The search described below seeks the biaxial strain in its plane at which SnSeS (single layer) has a mean nearest-neighbour distance of 2.636 Å, within 0.002 Å, with every run done with PBEsol in VASP 6.6.1. Runs are available at 0, +1, +2 and +3 % and at no other settings, which means the setting in question can only be one of these.

Starting at 0 %, the calculation gives 2.626 Å.

It is known that stretching a crystal usually moves its atoms apart. With the current value too low, this pointed the search toward +2 %, and the run there gave 2.646 Å.

A linear estimate from the last two results places the target near +1.0 %. The closest setting available is +1 %, where the value is 2.636 Å.

That is close enough to 2.636 Å to fall within the tolerance, and no further runs were needed.

The table below lists every run described above, in the order in which it was carried out.

```
strain (%)  mean nearest-neighbour distance (Å)
0                                         2.626
2                                         2.646
1                                         2.636
```